The question is which pressure gives H2C3S2 (P2_1/c) a lattice parameter c of 12.8070 Å, within 0.0500 Å. It was answered by calculations with rVV10 in the unnamed plane-wave code. Bear in mind that we can only look at 0, 2, 4, 6 and 8 GPa, since those are the settings for which runs can be done here.

The search begins at 0 GPa, which gives 13.5999 Å.
The value so far is too high. Since pressure usually shortens the lattice parameters, the next setting to try is 2 GPa, which gives 13.2191 Å.
A straight-line estimate through the last two runs lands at about 4.2 GPa. Since 4 GPa is the nearest available setting, that was run next, giving 12.9935 Å.
From the last two runs, a linear estimate places the target at about 5.7 GPa. At 6 GPa, the closest available setting, the result is 12.8316 Å.
That meets the target within the tolerance, which ends the search after four runs.